## Which of the crystals of space group Imm2 comes closest to a target density of states near the Fermi level

To find a crystal among 10 crystals of space group Imm2 with a density of states near the Fermi level of 0.234 states/eV per atom (within 0.020 states/eV per atom), I calculated candidates one at a time using PBE in ABINIT. All calculations start from structures already relaxed with PBEsol. Below is the mean atomic mass of each candidate, which is known in advance.

```
candidate,mean atomic mass (u)
HfTaNbN3,82
SnC3,39
Nb2PbS,106
HfTaWN3,98
TaNbC2,74
TaWC2,97
ScTaV2Re2,117
Si3GeC2,30
TaMoC2,75
SiC,20
```

Going by earlier results for crystals of space group Imm2, those with a higher mean atomic mass mostly have a higher density of states near the Fermi level. This guides which one to try.

I began with Si3GeC2 and got a density of states near the Fermi level of 0.130 states/eV per atom.

To bring the value up, SnC3 is next, as its mean atomic mass is higher (39 u). The result is 0.228 states/eV per atom.

This crystal matches 0.234 states/eV per atom within tolerance, which ends the search.